We seek a crystal with a maximum zone-centre phonon frequency without LO shift of 277.09 cm⁻¹, within 30.00 cm⁻¹, among 13 crystals that contain gallium. Each candidate is calculated in turn with PBEsol, using Quantum ESPRESSO. The table below lists the mean nearest-neighbour distance for each candidate. These values come from earlier calculations.

```
candidate	structure	mean nearest-neighbour distance (Å)
LiGa2Ir	Heusler	2.602
AlGaB2N4	Amm2	1.692
Ga2BP3	Imm2	2.103
Ga2InN3	I-4m2	1.991
TaGaPt2	Heusler	2.735
Al4GaP5	Imm2	2.364
YGaN2	I4_1/amd	2.045
GaHO2	Pnma	1.387
TiGaRu2	P4/mmm	2.608
AlGa2N3	Cmc2_1	1.908
GaInS2	Pmn2_1	2.383
Y2ScGaN4	R-3m	2.276
ZnGa2Se4	I-4	2.426
```

For crystals that contain gallium, the maximum zone-centre phonon frequency without LO shift has mostly decreased as the mean nearest-neighbour distance increased in earlier results. The choice of the next candidate follows this pattern.

The first candidate is TaGaPt2. Its maximum zone-centre phonon frequency without LO shift comes out as 146.28 cm⁻¹.

Since the result is too low, a candidate with a smaller mean nearest-neighbour distance is chosen. TiGaRu2 has a mean nearest-neighbour distance of 2.608 Å and gives 269.73 cm⁻¹.

This is the crystal that was looked for. No further candidate needs to be examined.